Among 9 crystals that contain tin, one with an effective electron mass of 0.15 mₑ, within 0.02 mₑ, is sought. The effective electron mass is obtained with vdW-DF-cx in SIESTA 5.4.2, one candidate per run. The calculations use geometries relaxed earlier with PBE.

For each candidate, the minimum direct gap from earlier calculations is given below.

<table>
<tr><th>candidate</th><th>structure</th><th>minimum direct gap (eV)</th></tr>
<tr><td>SnSiO4</td><td>C2</td><td>2.448</td></tr>
<tr><td>Mg2SiSnO6</td><td>Cm</td><td>2.287</td></tr>
<tr><td>HfSnPb2O6</td><td>Pmm2</td><td>2.023</td></tr>
<tr><td>CsRbSn2Br6</td><td>P4/mmm</td><td>0.666</td></tr>
<tr><td>Cs2SnPbCl6</td><td>P4/mmm</td><td>1.421</td></tr>
<tr><td>TiSnPb2O6</td><td>Pmm2</td><td>1.706</td></tr>
<tr><td>ZrSnPb2O6</td><td>Pmm2</td><td>2.579</td></tr>
<tr><td>ZnCdSn2O6</td><td>R3</td><td>1.101</td></tr>
<tr><td>Hf5SnN8</td><td>F-43m</td><td>0.795</td></tr>
</table>

In earlier results for crystals that contain tin, the minimum direct gap and the effective electron mass mostly rise together: a larger minimum direct gap comes with a larger effective electron mass. This is used to select candidates.

The first calculation, for Mg2SiSnO6, yields an effective electron mass of 0.32 mₑ. Since the value is above the target, a crystal with a smaller minimum direct gap is chosen next. This is TiSnPb2O6 (1.706 eV), which gives 0.58 mₑ. For TiSnPb2O6, the result departs from the rule of thumb and moves away from the target. Factors besides minimum direct gap play a role here. The search proceeds. Since the value is above the target, a crystal with a smaller minimum direct gap is chosen next. This is CsRbSn2Br6 (0.666 eV), which gives 0.14 mₑ. The result matches the target of 0.15 mₑ within the tolerance, so this crystal is the one sought.